The aim is to find the pressure that brings the lattice parameter c of BaZr3O6 (R32) to 12.5608 Å within 0.0300 Å, using PBEsol calculations performed in VASP. The available runs are restricted to the settings 0, 5, 10 and 15 GPa.

Starting at 0 GPa, the calculation returns 13.2203 Å.
The last value was too high. Because pressure usually shortens the lattice parameters, the search continued at 10 GPa, where the value is 12.7688 Å.
A linear estimate from the last two runs places the target near 14.6 GPa. The closest setting available, 15 GPa, yields 12.5815 Å.
At 15 GPa the result is 12.5815 Å, which meets the target of 12.5608 Å. The search took three runs.